### A target minimum direct gap among crystals that contain bismuth

This search asks which of 9 crystals that contain bismuth reaches a minimum direct gap of 1.71 eV, within 0.08 eV. We use PW91 in FLEUR MaX-R8.1 and calculate one candidate at a time. The structures themselves come from an earlier relaxation with PBE, not from the method used for the properties.

The mean atomic mass is already known for every candidate and is listed in the table below.

```
candidate    structure  mean atomic mass (u)
LaLu2BiO6           Pm                 79.38
Bi4PClO4          C2/m                 96.63
AgBiO2        P6_3/mmc                 87.21
ScBiSO2           I4mm                 63.60
Ba2TaBiO6        Fm-3m                 76.06
Ca2Mg4Bi3Sb         Cm                 92.61
YBi2BrO4        P4/mmm                 81.35
YPb2BiO6         Fm-3m                 80.83
Li3Bi         P6_3/mmc                 57.45
```

For crystals that contain bismuth, earlier results show that the mean atomic mass and the minimum direct gap mostly move in opposite directions, so that a higher mean atomic mass goes with a smaller minimum direct gap. We used this trend to pick the next candidate.

The first candidate is Ca2Mg4Bi3Sb, and its minimum direct gap comes out as 0.71 eV. We need to bring the value up, so the next crystal should have a lower mean atomic mass. We pick YPb2BiO6 (80.83 u) and get 1.94 eV. A linear estimate from the last two results points to a mean atomic mass of roughly 83.03 u. Among the crystals not yet calculated, YBi2BrO4 is nearest at 81.35 u, and we obtain 1.75 eV. The crystal YBi2BrO4 meets the target with 1.75 eV, after three runs.